Calculations at the PBEsol level with VASP were used to find the thickness of a hydrogen-capped film with (110) faces for which the electron affinity of GeSn (zinc blende) equals 3.4 eV to within 0.1 eV. Only the settings 4.3, 6.5, 8.6 and 10.8 Å could be sampled in the calculations.

The first calculation, performed at 6.5 Å, yielded 3.7 eV. The value was too high. To establish the direction of the change, a further run was carried out at 8.6 Å, which gave 3.8 eV.

A step in the opposite direction, to 4.3 Å, was taken because the previous one had increased the deviation. This gave 3.4 eV. With this value, the target is reproduced within the tolerance, and the search was terminated.